# A target formation energy among crystals of space group I4/m

Target: a formation energy of -3.43 eV/atom, within 0.10 eV/atom. Candidates: 11 crystals of space group I4/m. Each is calculated in turn with PBEsol, using VASP. Each candidate's mean atomic mass, known in advance, is given below.

| candidate | mean atomic mass (u) |
|---|---|
| Sr2GaSbO6 | 46.27 |
| Y2ScAlO6 | 34.57 |
| Sr2SnPbO6 | 59.71 |
| Sr2ZnMoO6 | 43.26 |
| Cu4Mo | 70.03 |
| Ba2HfPbO6 | 75.63 |
| CoNi2Pt12 | 167.82 |
| CuPb2TeO6 | 70.15 |
| Ba2SnPbO6 | 69.66 |
| LuAu4 | 192.57 |
| Sr2CaMoO6 | 40.73 |

For crystals of space group I4/m, a higher mean atomic mass has mostly gone with a higher formation energy in earlier results, and the choice follows this. First candidate: Ba2HfPbO6, with -2.67 eV/atom. To lower the result, the next crystal has a lower mean atomic mass: Sr2ZnMoO6, 43.26 u, giving -2.47 eV/atom. Against the rule of thumb, the result for Sr2ZnMoO6 lies further from the target. Mean atomic mass alone does not decide the outcome, and the search goes on. To lower the result, the next crystal has a lower mean atomic mass: Y2ScAlO6, 34.57 u, giving -3.45 eV/atom. This matches the target of -3.43 eV/atom, so this crystal is the one sought. The search ends after three runs.